From a set of 11 crystals of four elements, a crystal with a transverse speed of sound of 3.480 km/s is sought, with a tolerance of 0.100 km/s. The transverse speed of sound is computed for one candidate at a time using SevenNet-0 in SevenNet. The table below lists the previously calculated volume per atom for each of the candidates.

| candidate | structure | volume per atom (Å³) |
|---|---|---|
| Hf2GeSnO8 | Pmmm | 12.0 |
| Ca2TiMnO6 | Fm-3m | 11.3 |
| TiSiPb2O6 | P4/mmm | 11.6 |
| Ta3Nb3As2P4 | Imm2 | 16.8 |
| Sr2HfTiO6 | Amm2 | 13.5 |
| K2TiTeO6 | Amm2 | 12.9 |
| Mn2Al2SiGe | P4mm | 14.4 |
| Hf2MoCN2 | P-3m1 | 11.4 |
| CuAgSi4Sb6 | Cm | 28.0 |
| SrSn2PbO6 | P4/mmm | 14.0 |
| Cs3Mg3Br5Cl4 | P-1 | 31.5 |

The selection of candidates is guided by earlier results for crystals of four elements, in which a larger volume per atom mostly goes with a lower transverse speed of sound.

The first candidate is Mn2Al2SiGe, whose transverse speed of sound comes out as 2.107 km/s. As the result is too low, a candidate with a smaller volume per atom is taken next. For Ca2TiMnO6 (11.3 Å³), the calculation gives 4.462 km/s. A linear estimate from the two most recent results puts the target near a volume per atom of 12.6 Å³. The nearest remaining candidate is K2TiTeO6 (12.9 Å³), which yields 4.192 km/s. The target has been exceeded, which calls for a larger volume per atom. The next candidate is SrSn2PbO6, with 14.0 Å³, and the result is 3.249 km/s. This is too low, so a crystal with a smaller volume per atom is chosen next: Sr2HfTiO6, with a volume per atom of 13.5 Å³. It gives 3.446 km/s. The value agrees with the target of 3.480 km/s within the tolerance, so this crystal is the one being looked for.